The task: find the pressure at which In2SbP (R3m) has a lattice parameter a of 4.2707 Å, give or take 0.0090 Å. Calculations with PBEsol, run in GPAW, will answer it. You cannot pick any value you like here. Runs are possible at 0, 2, 4 and 8 GPa, and at no other settings.

To begin, a run at 0 GPa yields 4.3661 Å. So far the value is too high. Since pressure usually shortens the lattice parameters, the next setting should lie on the side this points to, so we try 2 GPa. It gives 4.3134 Å. Using a straight line through the two latest results, the estimate is about 3.6 GPa. The closest setting we can use is 4 GPa, and it yields 4.2687 Å. At 4 GPa the result of 4.2687 Å meets the target, and the search ends after three runs.